Target: a lattice parameter a of 4.0709 Å for FeCo9 (Amm2), to within 0.0020 Å. Variable: pressure. Calculations: EAM, LAMMPS. Calculations are available only at 0, 1.5, 3 and 6 GPa.

At 3 GPa, the calculation yields 4.0617 Å. It is known that pressure usually shortens the lattice parameters. As the value so far is too low, the search continued with 0 GPa. The result was 4.0790 Å. A straight line through the last two runs reaches the target at about 1.4 GPa. The nearest available setting is 1.5 GPa, which gives 4.0702 Å. The target is reached at 1.5 GPa (4.0702 Å) in three runs.